# Search over pressure for a target band gap of SrF2 (fluorite)

It is to be determined at which pressure the band gap of SrF2 (fluorite) is 7.428 eV, with a tolerance of 0.060 eV. PBEsol calculations in Quantum ESPRESSO are used for this. Only the settings 0, 3, 6 and 12 GPa are available for the runs.

A first run was made at 0 GPa, giving 6.894 eV. Since the first run, at an extreme setting, gave a value that was too low, the settings on one side only are left. The next run is made with 6 GPa, giving 7.281 eV. The next run was made further along, at 12 GPa, because the last step had not gone far enough. It gave 7.590 eV. With 6 GPa, the closest result of 7.281 eV is obtained, but it is not within the tolerance. The target of 7.428 eV is enclosed by the results for the neighbouring settings 6 GPa and 12 GPa. If a straight line is drawn between these two results, the target is reached at about 8.9 GPa.